Target: bulk modulus of 177.7 GPa ± 3.0 GPa among 12 crystals of space group Cmmm that contain molybdenum. Candidates are calculated one by one with PBE in VASP 6.6.1.

Earlier calculations give the formation energy of each candidate:

| candidate | formation energy (eV/atom) |
|---|---|
| TiMo3 | -0.062 |
| TiMo | -0.080 |
| W2MoO9 | -2.053 |
| WMo2O9 | -1.971 |
| TaMo | -0.096 |
| AgMo3 | 0.244 |
| Al4RuMo | -0.347 |
| NbMo3 | -0.057 |
| WMoSi4 | -0.416 |
| NbMo | -0.083 |
| AlMo | -0.127 |
| WMo | 0.004 |

For crystals of space group Cmmm that contain molybdenum, earlier results link formation energy and bulk modulus: where the formation energy is higher, the bulk modulus is mostly higher as well. This sets the order of the search. First candidate: WMo2O9, bulk modulus 167.9 GPa. Below target. Next is Al4RuMo, with a higher formation energy of -0.347 eV/atom: 149.1 GPa. Al4RuMo went the wrong way despite its formation energy, so the formation energy alone does not decide. Continuing. To bring the value up, AgMo3 is chosen for its higher formation energy (0.244 eV/atom). Result: 195.9 GPa. A straight line through the last two results puts the target at a formation energy of about 0.014 eV/atom. Nearest remaining: WMo (0.004 eV/atom), which gives 282.6 GPa. The rule of thumb fails for WMo: its result moved away from the target. So formation energy is not the only factor. The search goes on. To bring the value down, AlMo is chosen for its lower formation energy (-0.127 eV/atom). Result: 178.0 GPa. This crystal matches the target within the tolerance, which ends the search after five runs.